### The bulk modulus across crystals that contain molybdenum and the crystal closest to a target

We are looking among 13 crystals that contain molybdenum for one with a bulk modulus of 224.98 GPa, give or take 6.00 GPa. Each candidate is calculated separately with PBEsol in the unnamed code.

Earlier calculations give the volume per atom of each candidate. The table below lists them.

| candidate | structure | volume per atom (Å³) |
|---|---|---|
| HfNbMo2N4 | P4/mmm | 10.43 |
| TiMoN | R3m | 11.94 |
| AgIrRuMo | P3m1 | 14.76 |
| HfMoCO | P3m1 | 11.17 |
| TaW2MoC4 | Pmm2 | 10.49 |
| TaMoSi | P-62m | 15.04 |
| TiPt2Mo5 | P-4m2 | 15.25 |
| AlWMoC | P3m1 | 12.92 |
| Cu2Mo | P6/mmm | 12.59 |
| WMo7N8 | P3m1 | 9.85 |
| Mo5B6 | Cmmm | 9.73 |
| MoC | NiAs type | 10.25 |
| Ta3Mo | P4/mmm | 16.97 |

We can use what is known for crystals that contain molybdenum. In earlier results, those with a larger volume per atom mostly had a lower bulk modulus, so that is how we pick.

1. Starting with HfNbMo2N4, we get 323.62 GPa.
2. That is too high, so the next pick has a larger volume per atom: AgIrRuMo, at 14.76 Å³. It gives 248.65 GPa.
3. Fit a straight line to the last two results and the target falls at a volume per atom of roughly 16.13 Å³. We take Ta3Mo, with 16.97 Å³, and get 223.58 GPa.

That is close enough to 224.98 GPa. This crystal is the answer, and the search took three runs.